A search among crystals of three elements for a target mean nearest-neighbour distance

Which of 11 crystals of three elements has a mean nearest-neighbour distance of 2.348 Å, within a tolerance of 0.030 Å? To answer this, the mean nearest-neighbour distance of individual candidates is calculated in turn with PET-MAD-S 1.6 in UPET 0.3.1. For all candidates, the mean atomic mass is known in advance and is given below.

```
candidate,structure,mean atomic mass (u)
In4SbAs3,P-43m,100.73
SiPbC2,I-42d,64.83
In4As3N,Pmm2,87.26
GeSnN2,Ima2,54.84
ScTaO4,P2_1,48.32
Mg6Sb3As,Cm,58.60
Cd2PbSe3,P-3m1,111.49
Cd2SnF6,Cmmm,50.84
Zr3HfN4,P-6m2,63.52
ZnHgSe2,R3m,105.98
CaSnO2,R3m,47.70
```

Among crystals of three elements, a higher mean atomic mass has generally been found to accompany a larger mean nearest-neighbour distance in earlier results. The selection of candidates is guided accordingly. The first candidate is Mg6Sb3As, with a mean nearest-neighbour distance of 2.785 Å. Since the result exceeds the target, the next candidate is chosen with a lower mean atomic mass. This is ScTaO4, with a mean atomic mass of 48.32 u, and its calculation yields 2.011 Å. Drawing a straight line through the two most recent results, the target corresponds to a mean atomic mass of roughly 52.80 u. Among the candidates left, Cd2SnF6, with 50.84 u, lies closest, and its calculation gives 2.367 Å. With this result, the crystal sought has been found, the target of 2.348 Å having been met after three runs.